The aim is to find which of 11 crystals of space group Pm has a formation energy of -0.44 eV/atom, to within 0.10 eV/atom. The formation energy is calculated for one candidate at a time with MACE-MPA-0 in MACE 0.3.16.

Each candidate's mean nearest-neighbour distance is already known from earlier work and is given in the table below.

\begin{tabular}{lr}
\hline
candidate & mean nearest-neighbour distance (Å) \\
\hline
ZnBe2CdO4 & 1.77 \\
Bi3As5Te6 & 2.83 \\
PdPt3TeSe3 & 2.49 \\
BaSrPb2S4O16 & 1.67 \\
LaScInBiO6 & 2.14 \\
GaAl3N4 & 1.91 \\
Co3Ni3Si2Ge & 2.29 \\
ZrTi2GeO8 & 1.86 \\
Ta2Nb4C3N3 & 2.24 \\
FeCoNi2B4 & 1.95 \\
Fe3Pd5 & 2.62 \\
\hline
\end{tabular}

Earlier results for crystals of space group Pm show that those with a larger mean nearest-neighbour distance mostly have a higher formation energy, which guides the choice of candidate. The first calculation, for GaAl3N4, gives a formation energy of -1.23 eV/atom. This is too low, so a crystal with a larger mean nearest-neighbour distance is tried next: Ta2Nb4C3N3, whose mean nearest-neighbour distance is 2.24 Å. It gives -0.63 eV/atom. A straight line through the last two results puts the target at a mean nearest-neighbour distance of about 2.34 Å. Of the candidates left, Co3Ni3Si2Ge comes nearest (2.29 Å), and it gives -0.37 eV/atom. That matches the target of -0.44 eV/atom, and the search stops after three runs.